At which biaxial strain in the (001) plane does the Fermi velocity of ZrN (rock salt) reach 9.49 ×10⁵ m/s, within 0.02 ×10⁵ m/s? Calculations with PBE in VASP are used to answer this question. Calculations are available only at the following settings: 0, +1, +2 and +3 %.

Starting at 0 % gives a value of 9.99 ×10⁵ m/s. Since the first run already used an extreme setting and its result came out too high, there was no choice about the direction of the next step. That step was +2 %, with a result of 9.62 ×10⁵ m/s. A straight line through the previous two results meets the target at approximately +2.7 %. Running at the nearest available setting, +3 %, gives 9.50 ×10⁵ m/s. This meets the target within the tolerance, and three runs were needed in all.